### Screening crystals that contain palladium by elastic constant C11

The question is which of 15 crystals that contain palladium comes within 6 GPa of an elastic constant C11 of 168 GPa. Calculations with MACE-MPA-0 in MACE 0.3.16 check one candidate at a time. From earlier calculations, the candidates have the following volumes per atom:

\begin{tabular}{lrr}
\hline
candidate & structure & volume per atom (Å³) \\
\hline
HfCoPdSi2 & I-4m2 & 14.538 \\
LaInPd & P-62m & 24.611 \\
FePd & NiAs type & 14.074 \\
Ni3PdSi8 & P4/mmm & 14.202 \\
FeNi4Pd & P-3m1 & 12.067 \\
Hf2ZnPd & P4/mmm & 18.201 \\
Co3Pd2 & I4/mmm & 12.932 \\
FePdB2 & I-4m2 & 9.223 \\
Fe2CoPd & P3m1 & 12.930 \\
FeNi9PdPt & P4mm & 11.854 \\
Au3Pd3Sb2 & R-3m & 18.720 \\
Ag2Pd7Sn3 & P3m1 & 17.122 \\
Fe7CoNi5Pd & P4mm & 11.828 \\
Ni3Pd4 & R-3m & 13.667 \\
PdPtSi & P3m1 & 15.411 \\
\hline
\end{tabular}

The choice follows a trend seen in earlier results for crystals that contain palladium. Those with a larger volume per atom mostly have a lower elastic constant C11. The first calculation treats FeNi4Pd and yields 317 GPa. Since the value is too high, we choose Hf2ZnPd, whose volume per atom is larger at 18.201 Å³. Its result is 148 GPa. The last two results, joined by a straight line, call for a volume per atom near 17.475 Å³. Among the candidates left, Ag2Pd7Sn3 at 17.122 Å³ comes nearest and gives 172 GPa. The value falls within the tolerance, which makes this the crystal the search looks for.